**Crystals that contain indium and their mean nearest-neighbour distances: finding a match**

We have 14 crystals that contain indium and want one whose mean nearest-neighbour distance is 1.926 Å, plus or minus 0.020 Å. One candidate at a time, we calculate it with PBEsol in VASP. What we already know for every candidate is the mean atomic mass, listed here.

| candidate | mean atomic mass (u) |
|---|---|
| Y2In3N5 (I4/mmm) | 59.2 |
| Y3InO (Pm-3m) | 79.5 |
| Al2GaInN4 (Cm) | 36.8 |
| In2B2Sb3As (Pmm2) | 86.4 |
| GaInCd4Ag2Se8 (Amm2) | 92.6 |
| MgIn4HgS8 (F-43m) | 67.2 |
| In2AsP (Ima2) | 83.9 |
| InW6Sn (Pm-3) | 167.1 |
| YAl2InN4 (R3m) | 39.2 |
| Al3InAs4 (Cc) | 61.9 |
| GaInSbN (Pm) | 80.1 |
| Ga3In2TlSb6 (Pmm2) | 114.5 |
| In2WB2 (Imm2) | 87.0 |
| In3Au3Sb2N2 (P4mm) | 120.7 |

We can lean on what is known for crystals that contain indium. There, those with a higher mean atomic mass have mostly shown a larger mean nearest-neighbour distance, and this guides the choice.

For the first run we take In2AsP and get 2.572 Å.

Since that's too high, we look for a lower mean atomic mass. For Al2GaInN4 the mean atomic mass is 36.8 u, and the result is 1.929 Å.

That is within the tolerance, so this crystal is the one we were looking for, found after two runs.